There are 13 candidates, all crystals that contain silicon. The goal is a density of 6.18 g/cm³, with a tolerance of 0.30 g/cm³. Calculations use revPBE in the unnamed code, one crystal at a time. For every candidate, the mean atomic mass is already known:

```
candidate,structure,mean atomic mass (u)
Si3N4,P-43m,20
CaSi2Sb2,P-3m1,68
CoSi2,fluorite,38
OsSi,CsCl type,109
NiSi2,fluorite,38
Ni2Si,Pnma,48
SiC,zinc blende,20
WSi2,P6_222,80
SiC,wurtzite,20
Ni3Si,Cu3Au type,51
SiC,P6_3mc,20
MoSi2,I4/mmm,51
NiSi,P2_13,43
```

Earlier results cover crystals that contain silicon. In these, the density is mostly higher where the mean atomic mass is higher. The search uses this as a guide.

1. SiC (P6_3mc) is calculated first. It gives 3.13 g/cm³.
2. The value lies below the target. A candidate with a higher mean atomic mass is needed. Ni2Si, at 48 u, gives 7.16 g/cm³.
3. The linear estimate calls for a mean atomic mass near 41 u. The closest remaining candidate is NiSi, with 43 u. The result is 6.16 g/cm³.

This crystal meets the target of 6.18 g/cm³. The search stops.